## Tuning the Fermi velocity of ZnGeAsP (R3m) through the biaxial strain in the (0001) plane

The question addressed by these PBE calculations in VASP is at which biaxial strain in the (0001) plane the Fermi velocity of ZnGeAsP (R3m) equals 4.5 ×10⁵ m/s, within a tolerance of 0.1 ×10⁵ m/s. Runs can be performed at -1, 0, +1 and +2 %, and at no settings in between.

At 0 %, the first calculation gives a value of 4.3 ×10⁵ m/s.

The result falls short of the target, and one run is not enough to tell which way to go. At +2 %, the second run yields 4.1 ×10⁵ m/s.

The direction of the last step was wrong. Going to −1 %, on the other side, gives 4.5 ×10⁵ m/s.

The value is close enough to the target, and the search ends after three runs.